Which thickness of a film with (100) faces gives Nb8In (I4/mmm) a work function of 3.652 eV? A result within 0.020 eV counts as a hit. Runs are made with PBEsol in the unnamed code. The calculations can be done only at 4.9, 9.8, 14.7 and 19.7 Å.

The first run is at 14.7 Å. It gives 3.981 eV. The value is too high. To find the direction, we try 4.9 Å. This gives 3.661 eV. The result agrees with 3.652 eV within the tolerance. The search ends after two runs.